Searching crystals of space group R32 for a target density

The search covers 15 crystals of space group R32. The goal is a density within 0.20 g/cm³ of 5.20 g/cm³, computed with PBEsol in VASP for one candidate after another. The table lists the known mean atomic mass of every candidate.

```
candidate    mean atomic mass (u)
Al3InO6                      29.2
Be5Cd                        26.2
Nb3Al2Mo3                    77.6
CrFeO3                       31.2
BaGa2SnO6                    49.1
BaLaFe2O6                    48.4
HfNb5N6                      60.6
LaFe2BiO6                    55.6
ZrAl2PbO6                    44.8
BaSr2Pt3Sb3                 140.3
Y2ZrPbO6                     57.2
NaLiTa2O6                    48.8
Ta3Nb3Al2                   109.4
NaLi3Ta4O12                  48.0
TiNb5N6                      49.7
```

Earlier results for crystals of space group R32 show that those with a higher mean atomic mass mostly have a higher density. This guides the choice. We begin with Nb3Al2Mo3. Its density comes out as 8.10 g/cm³. To bring the value down, the next choice has a lower mean atomic mass: Be5Cd, with 26.2 u, giving 4.25 g/cm³. A linear estimate from the last two results places the target near a mean atomic mass of 38.9 u. The closest candidate left is ZrAl2PbO6, at 44.8 u, which yields 7.15 g/cm³. By a linear estimate, the target corresponds to a mean atomic mass of about 32.3 u. The next candidate is CrFeO3, nearest at 31.2 u, which gives 5.46 g/cm³. A straight line through the two latest results reaches the target at a mean atomic mass near 29.1 u. Al3InO6 has the closest mean atomic mass of the remaining crystals, 29.2 u, and yields 5.08 g/cm³. With this result, the crystal fits the target of 5.20 g/cm³, and no further candidates are needed. The search took five runs.